**Tuning the band gap of AlP (zinc blende) through the shear strain between [001] and [110]**

The band gap of AlP (zinc blende) is to be brought to 1.455 eV, within 0.006 eV, by choice of the shear strain between [001] and [110]. Runs at several settings are calculated with PBE+D4 in VASP. The runs are restricted to 0, +0.75, +1.5 and +2.25 %.

At 0 %, a value of 1.569 eV is found in the first run. Too high a value was returned by the first run, made at an extreme setting. This left settings on a single side, of which +0.75 % was taken next. It gave 1.534 eV.

The linear estimate from the last two runs is about +2.44 %. At +2.25 %, the closest setting available, 1.455 eV is obtained. The target of 1.455 eV is reached within the tolerance. No further settings were tried.